# Tuning the band gap of Ca2SiO4 (Pnma) by means of the biaxial strain in the (001) plane

The aim here is to find the biaxial strain in the (001) plane at which Ca2SiO4 (Pnma) has a band gap of 4.972 eV, within 0.010 eV, using r2SCAN calculations in GPAW. No intermediate settings are available, as runs are limited to -4.5, -3, -1.5 and 0 %.

We start at -1.5 %, which gives 4.855 eV. Too low. A single run cannot indicate the direction of change, so we try -4.5 % next, which gives 4.971 eV. This lies within the tolerance, so the search ends.